# Fe2NiPt (Pmmm): choosing the biaxial strain in the (010) plane to reach a target maximum atomic spin moment

Using PBEsol in Quantum ESPRESSO, we look for the biaxial strain in the (010) plane at which the maximum atomic spin moment of Fe2NiPt (Pmmm) equals 2.75 μB to within 0.01 μB. The choice is limited to 0, +1.5, +3 and +4.5 %. Runs at other settings are not possible.

Our starting point is +3 %, which gives 2.80 μB. Since the result is too high and the direction is not yet known, a second run follows at +4.5 %, giving 2.82 μB. Drawing a straight line through the last two results, we expect the target at about -0.7 %. The nearest setting we can use is 0 %, and it gives 2.71 μB. A linear estimate from the last two runs puts the target near +1.6 %. We run at +1.5 %, the closest setting available, and get 2.75 μB. The result lies within the tolerance, which completes the search after four runs.